## NaMgSb (P4/nmm): adjusting share of Na replaced by K to reach a prescribed linear thermal expansion coefficient at 300 K

The aim is to find the share of Na replaced by K at which the linear thermal expansion coefficient at 300 K of NaMgSb (P4/nmm) reaches 22.37 ×10⁻⁶/K, within 0.10 ×10⁻⁶/K. This is determined by a series of PBEsol calculations in VASP. Within this study, a crystal can be evaluated at 0, 25, 75 and 100 % only.

Starting at 25 %, one obtains 23.75 ×10⁻⁶/K.

As the result exceeds the target and its dependence on the setting is not yet known, a second point is taken at 0 %, which gives 23.78 ×10⁻⁶/K.

This step went in the wrong direction, so the search turns to 75 %, on the opposite side. The result is 22.41 ×10⁻⁶/K.

With 22.41 ×10⁻⁶/K at 75 %, the target of 22.37 ×10⁻⁶/K is met. The search required three runs.